We search for the pressure at which the minimum direct gap of AlGaIn2O6 (R3) reaches 2.08 eV within 0.02 eV, using PBE+D4 calculations in VASP. The geometries stem from an earlier relaxation at the PBE level. The available settings are limited to 0, 2.5, 5, 7.5 and 10 GPa.

The search begins at 0 GPa, which gives 1.99 eV. The result at the extreme setting lies below the target, which leaves settings on a single side. Of these, 5 GPa is the next to run, and it returns 2.17 eV. A straight line through the last two runs reaches the target at about 2.5 GPa. The nearest available setting is 2.5 GPa, which gives 2.09 eV. This satisfies the tolerance, and the search concludes.